**Search among crystals of space group P-4m2 for a target minimum direct gap**

This entry searches 9 crystals of space group P-4m2 for a minimum direct gap of 0.44 eV within 0.09 eV. Each candidate is calculated in turn with WC in PySCF. The geometries were relaxed with PBEsol prior to these calculations.

For every candidate the mean atomic mass is available beforehand:

```json
[
  {"candidate": "InAlSb2", "mean atomic mass (u)": 96},
  {"candidate": "ScInN2", "mean atomic mass (u)": 47},
  {"candidate": "InBN2", "mean atomic mass (u)": 38},
  {"candidate": "ScAlN2", "mean atomic mass (u)": 25},
  {"candidate": "AlGa7N8", "mean atomic mass (u)": 39},
  {"candidate": "ScGaN2", "mean atomic mass (u)": 36},
  {"candidate": "AlBN2", "mean atomic mass (u)": 16},
  {"candidate": "AlGa7As8", "mean atomic mass (u)": 70},
  {"candidate": "Al2SbAs", "mean atomic mass (u)": 63}
]
```

Within crystals of space group P-4m2, earlier data link a higher mean atomic mass with a smaller minimum direct gap in most cases. This guides the choice, and the rule is not applied beyond crystals of space group P-4m2. The first candidate is ScInN2, with a minimum direct gap of 1.94 eV. Too high: the search moves to a higher mean atomic mass, choosing AlGa7As8 (70 u). The result is 0.52 eV. This crystal is the one sought, and the search ends after two runs.